The target is a volume per atom of 20.2 Å³ for CuAg2C3S3N3 (Cm), to within 0.1 Å³. Runs with PBEsol in the unnamed plane-wave code at different values of the biaxial strain in the (001) plane are used to locate it. The calculations are restricted to the following settings: 0, +1.2, +2.4 and +3.6 %.

A first calculation at 0 % gives a value of 19.8 Å³. Because stretching a crystal usually gives it more volume, a result that is too low tells us which side of the range to try next. We therefore choose +2.4 % and obtain 20.5 Å³. Drawing a straight line through the two most recent points gives roughly +1.4 % for the target. The closest setting we can use is +1.2 %, and it yields 20.2 Å³. This lies within the tolerance, which completes the search.

The complete set of runs, in order of execution, is given in the table that follows.

```
strain (%)  volume per atom (Å³)
0                           19.8
2.4                         20.5
1.2                         20.2
```